The task is to find the pressure at which HfTiPb2O6 (P4/mmm) has a band gap of 1.905 eV, within 0.004 eV. The calculations use LDA+U in SIESTA. All calculations start from structures relaxed with PBEsol. Results can be obtained at 0, 5, 10, 15 and 20 GPa only.

A first calculation at 0 GPa yields 1.963 eV.

The first run used a setting at one end of the range. Its value was too high. Only settings on one side remain. The next run uses 10 GPa. It gives 1.932 eV.

A straight line through the last two runs reaches the target near 18.7 GPa. The nearest available setting is 20 GPa, which gives 1.882 eV.

A linear estimate from the last two runs puts the target at about 15.4 GPa. The closest setting on offer is 15 GPa. It gives 1.907 eV.

This is within the tolerance. The search ends.